# Finding the biaxial strain in the (110) plane at which Li2Se (antifluorite) reaches a target minimum direct gap

Here the biaxial strain in the (110) plane is varied until the minimum direct gap of Li2Se (antifluorite) comes to 3.193 eV, allowing 0.008 eV either way. Each run is a PBEsol calculation in Quantum ESPRESSO. Of all the settings one might want, only 0, +0.5, +1 and +1.5 % can actually be computed.

The first calculation is at 0 % and yields 3.355 eV. The first run used a setting at one end of the range, and its value came out too high. That leaves only the settings on one side, so the next run uses +0.5 %. It gives 3.303 eV. A linear estimate based on the last two runs suggests +1.56 %. The closest setting is +1.5 %, and the calculation there gives 3.194 eV. That falls within the tolerance around the target, which ends the search.